**Finding the biaxial strain in the (010) plane that gives Si2GeO6 (C222) its target in-plane stress**

This search fixes the biaxial strain in the (010) plane for which Si2GeO6 (C222) reaches an in-plane stress of 2.616 GPa, give or take 0.300 GPa. Calculations: LDA, VASP. The setup allows runs at -2, -1, +1 and +2 % and at no other settings.

We start at +1 % and get 1.690 GPa. The current value is too low. Because more stretching needs more tensile stress, the search continues with +2 % and gets 3.405 GPa. The target of 2.616 GPa lies between the results for +1 % and +2 %, which are neighbouring settings, but neither result falls within the tolerance. The closest is +2 %, with 3.405 GPa. A straight line between the two results reaches the target at about +1.5 %. The search ends without a match.